Target: a volume per atom of 26.29 Å³ for HgSe (zinc blende), within 0.20 Å³. The setting varied is pressure, and each run uses r2SCAN in GPAW. Calculations are restricted to 0, 2, 4, 6 and 8 GPa, with no values in between.

At 4 GPa, the first result is 27.81 Å³. Because pressure lowers the volume per atom, a value that is too high points towards 6 GPa. That setting yields 27.05 Å³.

Drawing a straight line through the last two results gives about 8.0 GPa, so the next run is at 8 GPa, the nearest setting. It gives 26.40 Å³. This is within the tolerance, so the search ends.